Which of these 14 crystals that contain hydrogen reaches a minimum direct gap of 4.290 eV, within 0.100 eV? Candidates are calculated singly with PBEsol in Quantum ESPRESSO 7.5. A separate method, PBE, was used to relax the structures first. The mean atomic mass of each candidate is already known:

```json
[
  {"candidate": "NaHO (Cmcm)", "mean atomic mass (u)": 13.3},
  {"candidate": "BaSrH4 (P4/mmm)", "mean atomic mass (u)": 38.2},
  {"candidate": "SrAs2H4O8 (P-1)", "mean atomic mass (u)": 24.6},
  {"candidate": "H4NF (P6_3mc)", "mean atomic mass (u)": 6.2},
  {"candidate": "Na4LiH5 (I4/mmm)", "mean atomic mass (u)": 10.4},
  {"candidate": "CdHSeCl (P6_3mc)", "mean atomic mass (u)": 57.0},
  {"candidate": "MgMoH2O5 (P-1)", "mean atomic mass (u)": 22.5},
  {"candidate": "SrMgH4 (Cmc2_1)", "mean atomic mass (u)": 19.3},
  {"candidate": "CaAs2H4O8 (P-1)", "mean atomic mass (u)": 21.5},
  {"candidate": "AsH4F (P6_3mc)", "mean atomic mass (u)": 16.3},
  {"candidate": "MgH4Cl2O2 (C2/m)", "mean atomic mass (u)": 14.6},
  {"candidate": "CsH (CsCl type)", "mean atomic mass (u)": 67.0},
  {"candidate": "Li2HIO (Pnma)", "mean atomic mass (u)": 31.6},
  {"candidate": "CdHClO (P6_3mc)", "mean atomic mass (u)": 41.2}
]
```

Use the trend found earlier for crystals that contain hydrogen: a higher mean atomic mass mostly means a smaller minimum direct gap. First, H4NF. Its minimum direct gap comes out as 6.329 eV. The result is above the target, so we move to a higher mean atomic mass and take Li2HIO, at 31.6 u. Result: 4.246 eV. This is the one looked for. It agrees with 4.290 eV within the tolerance.